**Share of Sr replaced by Ca and the shear modulus of SrO (rock salt)**

We search for the share of Sr replaced by Ca that brings the shear modulus of SrO (rock salt) to 64.04 GPa within 1.00 GPa, using PBEsol in VASP. The setup permits calculations at 0, 25, 50, 75 and 100 % and at no other settings.

The first run, at 0 %, gives 59.95 GPa. The search opens at the extreme end of the range, and the result there is too low. That leaves settings on one side only. We run 50 % next and obtain 67.63 GPa. The linear estimate from the last two runs puts the target near 27 %. We run the closest setting, 25 %, and get 63.42 GPa. That result meets the tolerance, and the search ends after three runs.